Which of 14 crystals that contain zinc has an elastic constant C12 of 51.7 GPa, within 5.0 GPa? Elastic constant C12 is calculated one candidate at a time with SevenNet-0 in SevenNet 0.13.0.

Earlier calculations give the formation energy of each candidate:

```
candidate      structure  formation energy (eV/atom)
Mg2ZnCdO4           R-3m                       -1.93
MgZn4CdO6             R3                       -1.59
MgZnSiGeO6            R3                       -2.15
ZnAlGaSe4            I-4                       -0.75
ZnGeN2               R3m                       -0.08
Zn2Al2O5        P6_3/mmc                       -2.26
Mg2Zn3Cd3O8         P3m1                       -1.57
Mg6ZnO7           I4/mmm                       -2.53
Zn3Cu2O5             R3m                       -1.04
ZnGa2O4           spinel                       -1.81
MgZn3Se4            P3m1                       -0.85
K2ZnH4            I4/mmm                       -0.17
MgZnNF             P-6m2                       -1.23
MgZn2        cubic Laves                       -0.12
```

In earlier results for crystals that contain zinc, the elastic constant C12 is mostly lower when the formation energy is higher. This is used to pick candidates. First candidate: Mg6ZnO7, elastic constant C12 62.8 GPa. To bring the result down, Zn2Al2O5 was tried, having a higher formation energy of -2.26 eV/atom. It gives 153.5 GPa. Contrary to the guide, Zn2Al2O5 is further off. Formation energy alone does not set the result. Continuing. To bring the result down, MgZn2 was tried, having a higher formation energy of -0.12 eV/atom. It gives 50.3 GPa. This is the crystal sought, found after three runs.